## Finding a desired formation energy among crystals of space group P-3m1

The goal is a formation energy of −0.61 eV/atom, within 0.09 eV/atom. We test 11 crystals of space group P-3m1 one by one, using MACE-MPA-0 in MACE 0.3.16. Earlier calculations give the mean nearest-neighbour distance of each candidate:

```
candidate	mean nearest-neighbour distance (Å)
NiPtS2	2.45
Nb3CO2	2.22
AlInCu2O4	1.92
Hf3SnPb2O9	2.21
La3Al2GaO9	2.07
Zr2NbC3	2.31
ZrTa2B3	2.33
Ti2NbN3	2.12
NaAlGaAgO4	2.02
Hf5NbC4	2.24
Mg2TiO4	1.91
```

This trend holds for crystals of space group P-3m1 in earlier results: a larger mean nearest-neighbour distance mostly means a higher formation energy. It guides the next choice.

First, Hf3SnPb2O9: the formation energy is −2.67 eV/atom. Since the value is too low, we try NiPtS2. Its mean nearest-neighbour distance of 2.45 Å is larger. The result is −0.10 eV/atom. Since the value is too high, we try ZrTa2B3. Its mean nearest-neighbour distance of 2.33 Å is smaller. The result is −0.58 eV/atom. This crystal is the one sought, and the search stops.